This entry documents a search for the share of C replaced by Ge at which SiC (zinc blende) attains a lattice parameter a of 5.2613 Å (tolerance 0.0600 Å), using PET-OMAD-S in UPET 0.3.1. Results exist for the settings 0, 25, 75 and 100 % only. Intermediate settings were not computed.

Starting at 0 %, the value obtained is 4.3578 Å. A value that is too low at the outermost setting leaves only one direction open. This was the outcome of the first run, and the search continued with 25 %, which gave 4.6597 Å. A straight line through the last two runs reaches the target at about 75 %. The nearest available setting is 75 %, which gives 5.2322 Å. This value lies within the tolerance of the target, and the search stops after three runs.